The aim was a lattice parameter a of 9.494 Å for Nb3Al8 (C2/m), to within 0.001 Å, by adjusting the share of Nb replaced by Ti. The calculations used PBE in the unnamed code. Calculations can only be run at the following settings: 0, 33.3, 66.7 and 100 %.

At 0 %, the calculation gives 9.522 Å.

An extreme setting was used first, and the value it produced is too high. The remaining options are all on one side, so the next run is at 33.3 %, with the result 9.513 Å.

The last step went the right way but not far enough, so the next run was at 66.7 %, further on. It gave 9.509 Å.

That moved toward the target without reaching it. Continuing in the same direction to 100 % gave 9.494 Å.

This lies within the tolerance, so the search ends here.